Screening tin-doped crystals by substitution energy

Task: pick out, from 10 tin-doped crystals, one with a substitution energy of 1.12 eV (within 0.20 eV). The substitution energy comes from PET-OMAD-S runs in UPET, one crystal per run.

From earlier calculations we have the change in volume per atom of all candidates. The table lists them.

```
candidate,crystal structure,defect,change in volume (%)
TiAl6Mo,C2/m,"Sn-doped, cell of 24 atoms",1.772
TiNbAlC,P-6m2,"Sn-doped, cell of 32 atoms",0.988
AlGeP,P3m1,"Sn-doped, cell of 24 atoms",1.999
MoN,P6_3/mmc,"Sn-doped, cell of 32 atoms",1.787
ZrTi2N3,I4/mmm,"Sn-doped, cell of 30 atoms",2.158
Ru4AsP,P4mm,"Sn-doped, cell of 24 atoms",1.874
Cu3BiSe4,I-42m,"Sn-doped, cell of 32 atoms",-0.989
AlSb,zinc blende,"Sn-doped, cell of 32 atoms",0.340
Ga2In3,I4/mmm,"Sn-doped, cell of 25 atoms",0.191
ZrTiAs2,P-6m2,"Sn-doped, cell of 32 atoms",1.257
```

For tin-doped crystals, earlier results link change in volume per atom and substitution energy. Where the change in volume per atom is larger, the substitution energy is mostly higher too. That steers the search.

Our first choice is Sn-doped TiAl6Mo. The calculation gives 0.89 eV. This is below the target. Next comes Sn-doped Ru4AsP, whose change in volume per atom is larger: 1.874 %. It gives 1.05 eV. That is the crystal we wanted. It took two runs.